We want to find the pressure at which SiC (Pnnm) has a maximum zone-centre phonon frequency without LO shift of 2244.28 cm⁻¹, give or take 20.00 cm⁻¹. To find it, we run Tersoff calculations in LAMMPS. The available settings are limited to 0, 4, 8, 12 and 16 GPa.

At 0 GPa, the first calculation yields 1521.07 cm⁻¹.

The value from the first run, made at one end of the range of settings, is too low. The remaining candidates all lie on one side of it. Taking 4 GPa next, we get 2247.49 cm⁻¹. The result is close enough to the target, so we are done after two runs.